At which biaxial strain in the (0001) plane the strain normal to the plane of HfWN2 (P-6m2) comes to -2.2 %, within 0.2 %, is settled here by calculations with PBE in VASP 6.6.1. Within this work, runs are possible at -2.4, -1.2, +1.2 and +2.4 % and at no other settings.

Starting at -1.2 %, the calculation gives 1.0 %.

It is known that a crystal that is stretched in a plane usually gets thinner across it. With the present value too high, the next run therefore uses +1.2 %, which yields -1.1 %.

From a straight line through the last two points, about +2.5 % should reach the target. Running at the nearest setting, +2.4 %, gives -2.3 %.

With this value inside the tolerance, the search is complete after three runs.